### Matching a target formation energy within a set of crystals of space group R3 that contain ruthenium

Which of 10 crystals of space group R3 that contain ruthenium has a formation energy of −0.3386 eV/atom, within 0.0500 eV/atom? Candidates were calculated one after another with PBE in VASP 6.6.1.

For each candidate, the table below lists the volume per atom from earlier calculations.

\begin{tabular}{lr}
\hline
candidate & volume per atom (Å³) \\
\hline
Ru4SiGe3 & 14.31 \\
NaRu2BiO6 & 12.02 \\
Co3RuSi4 & 11.57 \\
Ru4SiPb3 & 18.06 \\
Fe2RuBiO6 & 11.86 \\
Ru4SiSn3 & 16.60 \\
FeRuBi2O6 & 12.83 \\
Tb10Ga4Fe3Ru3 & 21.59 \\
Fe3RuSn4 & 16.81 \\
FeRuSb2O6 & 13.02 \\
\hline
\end{tabular}

The choice of the next candidate was based on earlier results for crystals of space group R3 that contain ruthenium, in which a larger volume per atom mostly accompanies a higher formation energy.

For Fe2RuBiO6, the first candidate, the calculated formation energy is −1.0615 eV/atom. The result falls short of the target. Moving to a larger volume per atom, we calculated Ru4SiSn3 (16.60 Å³) and obtained −0.1053 eV/atom. From the last two results, a straight line meets the target at a volume per atom of roughly 15.44 Å³. Among those left, Ru4SiGe3 is nearest with 14.31 Å³, and its result is −0.3395 eV/atom. No other candidates were needed, because this crystal meets the target of −0.3386 eV/atom within the tolerance.